The question is at which biaxial strain in the (001) plane the volume per atom of Ba2ZrTiO6 (P4/mmm) reaches 13.49 Å³, within 0.05 Å³. We answer it with rigid-ion Morse calculations in LAMMPS 22 Jul 2025. The available runs are at -3, -1.5, 0, +1.5 and +3 % only.

Run one, at 0 %: 13.85 Å³. We are too high at the moment. We know that stretching a crystal usually gives it more volume. That points to -1.5 %, which gives 13.59 Å³.

That step went the right way but not far enough, so we go on to -3 %. It gives 13.34 Å³. So the search ends without a match. -3 % and -1.5 % are adjacent settings that bracket 13.49 Å³, but neither is close enough. Of the two, -1.5 % is closer, giving 13.59 Å³. A linear estimate puts the crossing at about -2.1 %.

All the runs so far appear below, from first to last.

\begin{tabular}{lr}
\hline
strain (\%) & volume per atom (Å³) \\
\hline
0 & 13.85 \\
-1.5 & 13.59 \\
-3 & 13.34 \\
\hline
\end{tabular}